Finding a wanted bulk modulus among crystals that contain zinc

Among 9 crystals that contain zinc, one with a bulk modulus of 30 GPa is sought. The tolerance is 3 GPa. Candidates are calculated one after the other with SevenNet-l3i5+D3(BJ) in SevenNet. For each candidate, the formation energy is known from previous calculations. The table collects these values.

| candidate | structure | formation energy (eV/atom) |
|---|---|---|
| MgZn2CdO4 | Pm | -1.632 |
| Zn4Cd3Se3S4 | R3m | -0.691 |
| ZnSnSe2 | R3m | -0.380 |
| Zn2PCl | P3m1 | -0.437 |
| ZnS | P6_3mc | -0.875 |
| ZnI2O6 | P3 | -0.731 |
| Mg2ZnHgSe4 | Cm | -0.793 |
| Mg3Zn2O5 | R-3m | -2.246 |
| ZnHgSe2 | P6_3mc | -0.380 |

The candidates are crystals that contain zinc. For such crystals that contain zinc, earlier results link a higher formation energy with a lower bulk modulus in most cases. The choice relies on this link.

The search starts with Mg2ZnHgSe4. The result is 50 GPa.

Too high. The next pick is ZnSnSe2, whose formation energy is higher, at -0.380 eV/atom. The result is 31 GPa.

This crystal is the one sought. The search ends.